## In3AsP2 (Cm): reaching a set lattice parameter c by adjusting share of In replaced by Al

I am looking for the share of In replaced by Al at which the lattice parameter c of In3AsP2 (Cm) comes to 7.3609 Å (within 0.0300 Å), using PBE+D3 in CP2K. For this question I am limited to the settings 0, 33.3, 66.7, 83.3 and 100 %, and I cannot place runs between them.

I started at 33.3 %, which gives 7.1714 Å.
That is too low, but from one run I cannot yet say which way the setting should change. A second run at 83.3 % gives 6.8906 Å.
The last step went the wrong way, so I went to 0 % on the other side. It gives 7.3570 Å.
This meets the target within the tolerance, so I concluded the search after three runs.